For PtS2 (CdI2 type), the pressure is varied until the volume per atom is 17.89 Å³ within 0.20 Å³. Each run is an r2SCAN+rVV10 calculation in the unnamed plane-wave code. Possible settings: -1, 0, 0.3, 0.7, 1.5, 3, 4.5, 7.5 and 10 GPa only.

A first calculation at 0.3 GPa yields 18.46 Å³.

Pressure lowers the volume per atom. With the current value too high, that points to 4.5 GPa, which gives 16.73 Å³.

The last two runs give a linear estimate of about 1.68 GPa. Nearest available: 1.5 GPa, with 17.77 Å³.

The search ends with this run, as the result lies within the tolerance.

Table of these runs, chronological:

| pressure (GPa) | volume per atom (Å³) |
|---|---|
| 0.3 | 18.46 |
| 4.5 | 16.73 |
| 1.5 | 17.77 |